Here we search for one setting. What share of Pt replaced by Pd brings the lattice parameter a of Pt (fcc) to 3.9203 Å? We accept any result within 0.0020 Å. The runs use GPAW 26.7.0 with PBEsol. The available settings are 0, 25, 50, 75 and 100 %. No values in between can be computed here.

First try: 50 %. This gives 3.8974 Å. We are too low, and one point says nothing about the slope. Next we run at 25 %, and get 3.9083 Å.

We are closer, yet not there. Going further, to 0 %, we get 3.9210 Å. That is within the tolerance, so the search ends.